Searching among crystals of space group I-4 for a crystal with a chosen band gap

The aim is to find which of 13 crystals of space group I-4 has a band gap of 3.9 eV, within 0.1 eV, calculating one candidate at a time with r2SCAN in VASP 6.6.1. The crystal structures used here had been relaxed beforehand with LDA.

For all candidates the mean atomic mass is known in advance, as the table shows.

\begin{tabular}{lr}
\hline
candidate & mean atomic mass (u) \\
\hline
BaCaHfTiO6 & 50.0 \\
Be2SiSnN4 & 27.6 \\
MgGePb2N4 & 70.9 \\
In2HgTe4 & 134.4 \\
Hg2GeSe4 & 112.8 \\
SrTiSnPbO6 & 55.7 \\
Zn2SiGeP4 & 44.4 \\
MgGeSn2N4 & 48.8 \\
SiGe5N8 & 35.9 \\
Ge5SnN8 & 42.4 \\
In2CdTe4 & 121.8 \\
Pd3P & 87.6 \\
ZrSi5N8 & 24.6 \\
\hline
\end{tabular}

For crystals of space group I-4, earlier results indicate that band gap mostly falls where mean atomic mass is higher. The search uses this to pick candidates.

A first calculation on Zn2SiGeP4 yields 1.3 eV. Since the result is too low, ZrSi5N8 is chosen next for its lower mean atomic mass of 24.6 u, and it gives 3.9 eV. Here the result is within the tolerance around the target 3.9 eV, so this is the crystal sought.